A worked search: matching a target formation energy among crystals that contain thallium

The task is to pick, from 9 crystals that contain thallium, the one whose formation energy is -0.428 eV/atom within 0.010 eV/atom. We work through the candidates one by one, using PBE+D3(BJ) in GPAW.

Before we start, it helps to look at the mean nearest-neighbour distance of each candidate, which is known from earlier calculations.

```
candidate,structure,mean nearest-neighbour distance (Å)
Tl2BiSb,P4/mmm,3.3376
GaTlTeSe,P6_3mc,2.6570
GaTlS2,P-6m2,2.4853
VTlP2Br2,P-6m2,2.6663
GaTlSeS,R3m,2.5362
GaTlTeSe,R3m,2.6588
LuTlCu2,Heusler,2.8215
Al2Tl2Se3S,P3m1,2.5546
GaTlTeSe,P-3m1,2.6587
```

For crystals that contain thallium, earlier results suggest that a larger mean nearest-neighbour distance usually goes with a higher formation energy. This helps us decide which candidate to try. The first candidate is Al2Tl2Se3S, and its formation energy comes out as -0.412 eV/atom. We are above the target, so we go to GaTlSeS, whose mean nearest-neighbour distance of 2.5362 Å is smaller. This gives -0.370 eV/atom. With GaTlSeS, the search moved away from the target despite the rule of thumb. The mean nearest-neighbour distance does not decide everything, and we continue. To bring the value down toward the target, we try GaTlS2, with a smaller mean nearest-neighbour distance of 2.4853 Å. The result is -0.429 eV/atom. This lies within the tolerance, so the search ends with this crystal.